Using PBEsol in Quantum ESPRESSO, candidates from 9 crystals that contain tin are calculated in turn to find a formation energy of -2.3496 eV/atom, within 0.0900 eV/atom. From earlier calculations, mean nearest-neighbour distance for each candidate is as follows.

\begin{tabular}{lrr}
\hline
candidate & structure & mean nearest-neighbour distance (Å) \\
\hline
Ru4GeSn3 & R3 & 2.56 \\
Al2SnO5 & Cmcm & 1.89 \\
NaLiMoSnO6 & R3 & 1.98 \\
Sr2SnO4 & I4/mmm & 2.14 \\
Sn5Te4Se & R-3m & 3.09 \\
K2SnAs2S6 & P-3 & 2.47 \\
MgHgSnSe2S2 & C2 & 2.48 \\
SnPbPCl & R3m & 2.88 \\
BaZr2SnO6 & Pmm2 & 2.15 \\
\hline
\end{tabular}

Guide for the choice: in earlier results for crystals that contain tin, mean nearest-neighbour distance and formation energy mostly rise together, a larger mean nearest-neighbour distance with a higher formation energy.

1. First candidate: K2SnAs2S6, with a formation energy of -0.6322 eV/atom.
2. Since the value is too high, NaLiMoSnO6 is tried next for its smaller mean nearest-neighbour distance of 1.98 Å. It gives -1.9169 eV/atom.
3. That is too high, so the next candidate should have a smaller mean nearest-neighbour distance: Al2SnO5, with 1.89 Å, which gives -2.5099 eV/atom.

Nothing found after three runs. Going by the results and the search rule, the mean nearest-neighbour distance sought lies between 1.89 Å and 1.98 Å. No remaining candidate sits in that interval. The nearest result was that of Al2SnO5, -2.5099 eV/atom.